I ask at which shear strain between [11-20] and [1-100] the minimum optical phonon frequency of CdCN2 (R-3m) reaches 215.4 cm⁻¹, within 0.3 cm⁻¹, and answer it with LDA calculations in SIESTA 5.4.2. For this question I am restricted to runs at 0, +1.2, +2.4 and +3.6 %.

The first run, at 0 %, gives 216.3 cm⁻¹. I began at an extreme setting, and the value came out too high. That leaves the settings on a single side, and of these I take +1.2 % next. The result is 215.6 cm⁻¹. This result lies close enough to 215.4 cm⁻¹, and the search ends after two runs.